Finding a crystal with a target ionisation energy among films with (010) faces

Using VASP with HSE06, we calculate the ionisation energy of 9 films with (010) faces one by one until one comes to 7.551 eV, within 0.100 eV. All crystals entered the calculations in structures previously relaxed with LDA.

Earlier calculations already provide the band gap for every candidate, listed here.

```
candidate        crystal structure    film  band gap (eV)
Bi3SbTe5Se(010)                 Cm   8.6 Å          0.780
In3As2P(010)                  Imm2  12.7 Å          1.591
Os2P2NCl(010)                   Pc   5.6 Å          0.757
ScInCu2O4(010)                C2/m   6.4 Å          2.097
BiSeI(010)                    Pnma   8.4 Å          2.432
TiO2(010)                     Pnma   9.2 Å          4.648
Ge5Te4S(010)                    Cm   6.1 Å          0.729
BaZn2As2(010)                 Pnma   8.4 Å          1.473
AlIn2As2P(010)                  Cm   8.3 Å          1.941
```

In earlier results for films with (010) faces, the band gap and the ionisation energy mostly rose together, with a larger band gap matching a higher ionisation energy. This informs which candidate comes next. The calculation for ScInCu2O4(010), the first candidate, yields an ionisation energy of 5.180 eV. The value is short of the target, so we pick TiO2(010), whose band gap is larger at 4.648 eV. The calculation gives 8.378 eV. Since the value is above the target, we turn to BiSeI(010), with a smaller band gap of 2.432 eV. It returns 6.400 eV. The search ends without a match. From the results so far and the rule that guided the search, the wanted crystal should have a band gap between 2.432 eV and 4.648 eV, but none of the untried candidates lies in that range. The closest result was that of TiO2(010), at 8.378 eV.